## Finding the thickness of a film with (10-10) faces at which MgS (wurtzite) reaches a chosen band gap

This part asks at which thickness of a film with (10-10) faces the band gap of MgS (wurtzite) comes to 3.069 eV, with a tolerance of 0.010 eV. To answer this, calculations were run with WC in GPAW 26.7.0. The crystal structures used here had been relaxed beforehand with a different method, r2SCAN. It should be kept in mind that runs are possible only at 3.5, 7, 10.5 and 13.9 Å.

The value at 7 Å, the first setting tried, is 3.236 eV. The value is above the target. Since a single run does not show the direction, a second run at 10.5 Å is needed, and it gives 3.102 eV.

The last step went the right way but not far enough, so the next run goes further, to 13.9 Å. This gives 3.069 eV. This meets the target of 3.069 eV within the tolerance, and the search ends.